This entry looks for an effective electron mass of 1.4 mₑ, to within 0.1 mₑ, among 11 crystals of space group I-4m2, calculating one candidate at a time with PBEsol in SIESTA. Before these calculations, all crystal structures had been relaxed with r2SCAN. Minimum direct gaps for each candidate, from earlier calculations:

```json
[
  {"candidate": "ScNbSi2O8", "minimum direct gap (eV)": 2.984},
  {"candidate": "LuNbSiGeO8", "minimum direct gap (eV)": 3.008},
  {"candidate": "Mg5Te4S", "minimum direct gap (eV)": 2.241},
  {"candidate": "YNbSiGeO8", "minimum direct gap (eV)": 2.948},
  {"candidate": "Zn4CdO5", "minimum direct gap (eV)": 0.411},
  {"candidate": "NbAlSi2O8", "minimum direct gap (eV)": 3.414},
  {"candidate": "Mg4CdO5", "minimum direct gap (eV)": 1.814},
  {"candidate": "B3AsP2", "minimum direct gap (eV)": 1.030},
  {"candidate": "YScIn2N4", "minimum direct gap (eV)": 1.193},
  {"candidate": "MgZn4O5", "minimum direct gap (eV)": 1.181},
  {"candidate": "NbAlSiGeO8", "minimum direct gap (eV)": 3.595}
]
```

Previous data on crystals of space group I-4m2 link a larger minimum direct gap to a larger effective electron mass in most cases, and that steers which candidate comes next.

1. Starting with Mg5Te4S, the result is 0.2 mₑ.
2. With the value too low, NbAlSiGeO8 comes next for its larger minimum direct gap of 3.595 eV, and it gives 1.7 mₑ.
3. The linear estimate from the last two results is a minimum direct gap of about 3.324 eV. Of the crystals left, NbAlSi2O8, at 3.414 eV, is nearest, and it gives 1.4 mₑ.

This is the crystal we were looking for, so the search stops here.